The search covers 11 crystals that contain hafnium, looking for an effective electron mass of 1.02 mₑ within 0.03 mₑ, and each candidate is calculated individually with PBE in VASP.

Earlier calculations already give the band gap for every candidate, as listed here:

```json
[
  {"candidate": "Zr2HfGeS8 (P-42m)", "band gap (eV)": 0.760},
  {"candidate": "Hf2SiGeO8 (Immm)", "band gap (eV)": 1.562},
  {"candidate": "BaSrHfTiO6 (Pmmm)", "band gap (eV)": 2.300},
  {"candidate": "ZrHf3O8 (P-43m)", "band gap (eV)": 4.310},
  {"candidate": "HfSnS3O (Cm)", "band gap (eV)": 0.313},
  {"candidate": "KScHfSnO6 (Pm)", "band gap (eV)": 2.537},
  {"candidate": "BaSrHf2O6 (Cmcm)", "band gap (eV)": 3.813},
  {"candidate": "Zr4HfO10 (R-3m)", "band gap (eV)": 3.342},
  {"candidate": "HfSiGe2O8 (C2)", "band gap (eV)": 4.225},
  {"candidate": "Li6Hf2Se7 (C2/c)", "band gap (eV)": 1.561},
  {"candidate": "HfTiGe2O6 (Pmm2)", "band gap (eV)": 1.641}
]
```

For crystals that contain hafnium, earlier results show that the effective electron mass is mostly larger where the band gap is larger, so the search follows that trend.

HfSnS3O was calculated first and gives an effective electron mass of 0.40 mₑ. The result is too low, so a crystal whose band gap is larger comes next. That is Zr4HfO10 (3.342 eV), which gives 0.89 mₑ. A straight line through the last two results puts the target at a band gap of about 4.146 eV. Of the remaining candidates, HfSiGe2O8 comes closest at 4.225 eV, and it gives 0.61 mₑ. The result for HfSiGe2O8 moved away from the target, against the rule of thumb, so the band gap is evidently not all that matters. The search continues regardless. As the result lies below the target, the search continues with ZrHf3O8, where the band gap is larger at 4.310 eV, and obtains 1.04 mₑ. That does it: ZrHf3O8 gives 1.04 mₑ, found in four runs.